At which strain along [100] under uniaxial stress does the minimum direct gap of BaSrZr2O6 (Pmm2) reach 6.57 eV, within 0.01 eV? Calculations with GLLB-SC in GPAW 26.7.0 answer this. The crystal structures had been relaxed with PBEsol before these calculations. Runs can be made at -3, -2, -1 and 0 % only.

The first run is made at 0 %. The result is 6.53 eV. A result that is too low at an extreme setting leaves settings on one side only. The search therefore continued with −2 %. This run gave 6.62 eV.

By a linear estimate, the target lies at about −0.9 %. The run is made at −1 %, the nearest possible setting. It yields 6.57 eV. This is close enough to the target. The search took three runs in all.